## Determination of the strain along [010] under uniaxial stress at which NaLaZr2O6 (Imm2) attains a prescribed density

It is asked at which strain along [010] under uniaxial stress the density of NaLaZr2O6 (Imm2) reaches 5.45 g/cm³, within 0.01 g/cm³. The question is answered by calculations with PBEsol in SIESTA. The settings open to calculation are restricted to -1, 0, +1 and +2 %.

At +2 %, the first run yields 5.39 g/cm³.

Because the current result is too low and stretching a crystal usually lowers its density, the search proceeds to 0 %. The value found there is 5.45 g/cm³. At 0 %, a value of 5.45 g/cm³ is obtained, which meets the target. In all, two runs were required.